# Tuning the mean nearest-neighbour distance of InAlSb2 (R3m) by biaxial strain in the (0001) plane

We search for the biaxial strain in the (0001) plane that brings the mean nearest-neighbour distance of InAlSb2 (R3m) to 2.7046 Å. The tolerance is 0.0020 Å. All runs use PET-OMAD-S in UPET. We can run at -2, -1, 0, +1 and +2 %. No other settings are possible.

We start at +1 %. The result is 2.7140 Å. The current value is too high. The next setting follows from physics, because stretching a crystal usually moves its atoms apart. We choose 0 %. It yields 2.7044 Å. The target of 2.7046 Å is reached at 0 %, where the value is 2.7044 Å.